Which of the crystals that contain molybdenum meets the density requirement

The goal is a density of 4.46 g/cm³, within 0.30 g/cm³, and the candidates are 14 crystals that contain molybdenum. Calculations with SevenNet-l3i5 in SevenNet 0.13.0 are done for one candidate at a time.

The known mean atomic mass of all candidates is listed below.

```
candidate	structure	mean atomic mass (u)
NiMo	P2/m	77
HfNbMo2	P2/m	116
WMoN2	P-3m1	77
AlCo2Mo	Heusler	60
MoP	WC type	63
W4Mo	Fmmm	166
NbMo3	Fm-3m	95
MoSiH2O6	R-3	22
Ti2WMoC4	C2/m	53
CrMoN2	Cc	44
Al2Mo	antifluorite	50
Ni2Mo	Immm	71
Fe5Mo3	Im-3m	71
WMoSi2Ge2	P4mm	80
```

Since earlier results for crystals that contain molybdenum mostly pair a higher mean atomic mass with a higher density, the mean atomic mass of each candidate serves as a guide to its density.

The first candidate is Fe5Mo3, and its density comes out at 9.36 g/cm³.

The result is above the target. We therefore move to a crystal with a lower mean atomic mass, namely CrMoN2 (44 u), which gives 7.93 g/cm³.

This is too high, so the next candidate has a lower mean atomic mass: MoSiH2O6, whose mean atomic mass is 22 u. It gives 4.67 g/cm³.

With this result, the search for a crystal near 4.46 g/cm³ is complete.